A band gap of 4.5 eV, within 0.3 eV, is sought among 10 crystals that contain fluorine. The band gap of each candidate is obtained separately from an r2SCAN calculation in GPAW. The following table lists the candidates with the mean atomic mass of each, taken as known.

| candidate | structure | mean atomic mass (u) |
|---|---|---|
| ScAgF4 | R-3m | 38 |
| PbIF | P4/nmm | 118 |
| Ag5Br4F | I4/mmm | 88 |
| NaSbF6 | Fm-3m | 32 |
| CrIn2F4 | I4/mmm | 51 |
| Na3ScF6 | P2_1/c | 23 |
| K2SnF6 | P-3m1 | 35 |
| K3Mg2CdF9 | P-3m1 | 30 |
| NiAuF6 | P-3 | 46 |
| VInAgF6 | F-43m | 43 |

Earlier results for crystals that contain fluorine show that those with a higher mean atomic mass mostly have a smaller band gap, and this guides the choice of candidates.

The search opens with Na3ScF6, for which the result is 7.9 eV. To bring the result down, a crystal with a higher mean atomic mass is needed, and CrIn2F4, with a mean atomic mass of 51 u, gives 0.0 eV. Following a straight line through the last two results, the target should lie at a mean atomic mass of about 35 u. The nearest candidate still available is K2SnF6, with 35 u, and it gives 6.5 eV. A linear estimate through the previous two points places the target at a mean atomic mass near 40 u. Of the untried candidates, ScAgF4 with 38 u lies closest and comes out at 2.9 eV. The search ends here without a match. Taken together, the results so far and the rule that guided the search place the mean atomic mass of the wanted crystal between 35 u and 38 u, yet none of the untried candidates falls in that range. The closest value found was that of ScAgF4, at 2.9 eV.